Selecting from crystals that contain lead by minimum direct gap

This search goes through 8 crystals that contain lead to find one with a minimum direct gap of 2.12 eV within 0.07 eV. The calculations use r2SCAN in VASP, one crystal at a time.

The mean atomic mass of each candidate is already known and is listed in the following table.

\begin{tabular}{lr}
\hline
candidate & mean atomic mass (u) \\
\hline
CuPbAsO4 (P-1) & 59 \\
BaZr2PbO6 (P4/mmm) & 62 \\
Pb5SeS4 (I4/mmm) & 124 \\
ScPb2PO6 (P4/mmm) & 59 \\
Ag2SiPbO4 (P-6m2) & 64 \\
CdPbSe2 (P6\_3mc) & 119 \\
RbPb2AsBr2 (P-6m2) & 122 \\
LaTaPb2O6 (Fm-3m) & 83 \\
\hline
\end{tabular}

For crystals that contain lead, previous results indicate that the minimum direct gap is mostly smaller where the mean atomic mass is higher. This trend is used to choose candidates. Starting with CdPbSe2, we obtain a minimum direct gap of 1.63 eV. This is too low, so a crystal with a lower mean atomic mass is next: LaTaPb2O6, whose mean atomic mass is 83 u. It gives 2.07 eV. This is the crystal that was looked for, so the search ends here.